# Matching a set density across crystals that contain silicon

The question is which of 10 crystals that contain silicon has a density of 6.796 g/cm³, within 0.300 g/cm³. The density is calculated for one candidate at a time with PBEsol in SIESTA. The table gives the known mean atomic mass for every candidate.

| candidate | structure | mean atomic mass (u) |
|---|---|---|
| VNi2Si | Pmc2_1 | 49 |
| SiC3 | P-4m2 | 16 |
| Si2GeC | Pmm2 | 35 |
| Si3Ge2 | C2/m | 46 |
| LuAuSi | P-6m2 | 133 |
| ZnIn2SiO6 | P4/mmm | 42 |
| Lu2Pd2Si | P4/mbm | 118 |
| Zr2HfSiO8 | C2/m | 43 |
| Co2NiSi6 | P-3m1 | 38 |
| TiVSi3Ge | C2 | 43 |

Earlier results for crystals that contain silicon show a trend. Those with a higher mean atomic mass mostly have a higher density. This guides the choice of candidate. The calculation for Lu2Pd2Si comes first. Its density is 10.360 g/cm³. The value is too high. The search moves to a lower mean atomic mass. For VNi2Si, with 49 u, the result is 7.144 g/cm³. The last two results, joined by a straight line, suggest a mean atomic mass of about 42 u. Among those left, ZnIn2SiO6 (42 u) is closest, and it gives 6.751 g/cm³. This is the crystal sought. The search stops after three runs.